**Finding the pressure at which SO2 (Aea2) reaches a target density**

Which pressure gives SO2 (Aea2) a density of 2.583 g/cm³? We accept results within 0.040 g/cm³. The calculations use VASP with HSE06+D3. We can only run the calculation at 0, 1.5, 3 and 6 GPa. No other settings are available.

At 0 GPa, the first run gives 1.867 g/cm³.

The last run gives a value that is too low. The next setting follows from the fact that pressure raises the density. It is 3 GPa, and it gives 2.322 g/cm³.

A linear estimate puts the target at about 4.7 GPa. We choose the nearest setting, 6 GPa. The run gives 2.569 g/cm³.

This meets the target. The search is over after three runs.